### Setting the mean nearest-neighbour distance of ZrSiC2 (R3m) through the pressure

Which pressure brings the mean nearest-neighbour distance of ZrSiC2 (R3m) to 1.9714 Å? We accept anything within 0.0030 Å. To find out, we run r2SCAN in VASP 6.6.1. Nothing between the listed points is computed. The available settings are 0, 5, 10 and 20 GPa.

At 5 GPa, the first run gives 1.9562 Å.

The value came out too low. What we know is that pressure usually brings the atoms closer together. So 0 GPa is the sensible next step. It gives 1.9734 Å. That result falls inside the tolerance. The search ends here, with two runs in total.